We look for a crystal among 12 crystals of space group P3m1 with a mean nearest-neighbour distance of 2.428 Å. A deviation of up to 0.030 Å is accepted. Each candidate is calculated separately with GPAW at the PBEsol level. The table below gives the known mean atomic mass of each candidate.

```json
[
  {"candidate": "HfTa2CN2", "mean atomic mass (u)": 96.7},
  {"candidate": "ZrTiTaN3", "mean atomic mass (u)": 60.3},
  {"candidate": "MgZn2Te3", "mean atomic mass (u)": 89.6},
  {"candidate": "HfSi2SnC2", "mean atomic mass (u)": 62.9},
  {"candidate": "LaAgTeO", "mean atomic mass (u)": 97.6},
  {"candidate": "VSi2SnC2", "mean atomic mass (u)": 41.6},
  {"candidate": "Co2NiMo2Si4", "mean atomic mass (u)": 53.4},
  {"candidate": "Ge3Pb", "mean atomic mass (u)": 106.3},
  {"candidate": "CoPb2TeSe2", "mean atomic mass (u)": 126.5},
  {"candidate": "YAlO3", "mean atomic mass (u)": 32.8},
  {"candidate": "InAuPdSn", "mean atomic mass (u)": 134.2},
  {"candidate": "TiTa2AlCo8", "mean atomic mass (u)": 75.7}
]
```

We pick candidates using earlier results for crystals of space group P3m1. In that group, mean atomic masses and mean nearest-neighbour distances mostly rise together.

The search begins with Ge3Pb, which gives 2.552 Å. This is too high. So we pick a crystal with a lower mean atomic mass: MgZn2Te3, at 89.6 u. It gives 2.648 Å. MgZn2Te3 went the wrong way. The mean atomic mass alone does not decide the outcome. Since the value is too high, we look for a lower mean atomic mass. HfSi2SnC2 has 62.9 u. It gives 2.124 Å. A linear estimate from the last two points suggests a mean atomic mass near 78.4 u. The closest remaining crystal is TiTa2AlCo8, at 75.7 u. The result is 2.435 Å. This crystal matches the target within the tolerance. The search is done.